Selecting from crystals that contain vanadium by maximum zone-centre phonon frequency without LO shift

With SevenNet-l3i5 in SevenNet, the maximum zone-centre phonon frequency without LO shift of 10 crystals that contain vanadium is calculated in turn to find one within 20 cm⁻¹ of 645 cm⁻¹. The bulk modulus of the candidates, taken from earlier calculations, is listed below.

```
candidate	bulk modulus (GPa)
VCd2Ge (P4/mmm)	66.95
TiV4CN4 (P3m1)	327.81
Ta3Nb4VN8 (Cm)	304.63
Hf2NbVN4 (C2/m)	246.42
HfTiVN3 (P3m1)	251.25
TaVWC3 (P3m1)	300.30
V4AlTe8 (F-43m)	42.61
Ta2NbV2C5 (Immm)	299.55
HfNb2V2N5 (I4mm)	286.70
Hf2V2Si3Ge (Pm)	139.34
```

For crystals that contain vanadium, earlier results link a higher bulk modulus to a higher maximum zone-centre phonon frequency without LO shift in most cases, which guides the choice of candidate.

For TiV4CN4, the first candidate, the maximum zone-centre phonon frequency without LO shift is 831 cm⁻¹. The value is too high, so Hf2NbVN4 is tried next for its lower bulk modulus of 246.42 GPa. It gives 570 cm⁻¹. Through the last two results, a straight line meets the target near a bulk modulus of 269.81 GPa. HfNb2V2N5, with 286.70 GPa, is closest of those left and gives 651 cm⁻¹. With 651 cm⁻¹, HfNb2V2N5 meets the target of 645 cm⁻¹ after three runs.